# Crystals of space group Pmn2_1: screening by formation energy

Among 9 crystals of space group Pmn2_1, the one with a formation energy of -2.753 eV/atom, within 0.060 eV/atom, is sought. Candidates are calculated one after another with PBE+U, using VASP 6.6.1.

The volume per atom of each candidate, known from earlier calculations, is listed in the following table.

| candidate | volume per atom (Å³) |
|---|---|
| SrHoMn2O6 | 11.59 |
| BaLaCr2O6 | 12.38 |
| VTl5O4 | 25.82 |
| Co2AgAsO4 | 14.42 |
| MnAg2SiO4 | 14.00 |
| NaVB2O6 | 13.64 |
| Li2MnSbO4 | 12.95 |
| Na3Li2CoO4 | 11.96 |
| BaTmMn2O6 | 12.07 |

Earlier results for crystals of space group Pmn2_1 show that a larger volume per atom mostly goes with a higher formation energy. This tendency guided the choice of candidates.

Starting with VTl5O4, the calculated value is -1.238 eV/atom. The result lies above the target, so MnAg2SiO4, whose volume per atom is smaller at 14.00 Å³, is calculated next. It yields -1.819 eV/atom. Since the result is too high, SrHoMn2O6 is chosen next for its smaller volume per atom of 11.59 Å³. Its calculated value is -2.757 eV/atom. As the result lies within the tolerance, the search ended with this crystal.